The aim here is to find the biaxial strain in the (001) plane at which the mean nearest-neighbour distance of K2TaNbO6 (P4mm) reaches 2.1360 Å within 0.0030 Å, using PBE calculations in VASP 6.6.1. Runs are available at -2, -1, 0, +1 and +2 % and at no other settings, which means the setting in question can only be one of these.

The initial run is made at 0 % and gives 2.1191 Å. It is known that stretching a crystal usually moves its atoms apart. With the current value too low, this pointed the search toward +2 %, and the run there gave 2.1523 Å. Drawing a straight line through the two most recent points puts the target at roughly +1.0 %, and the run at +1 %, the nearest available setting, yields 2.1353 Å. The result is within the tolerance of the target, which concludes the search.

The table below lists every run described above, in the order in which it was carried out.

| strain (%) | mean nearest-neighbour distance (Å) |
|---|---|
| 0 | 2.1191 |
| 2 | 2.1523 |
| 1 | 2.1353 |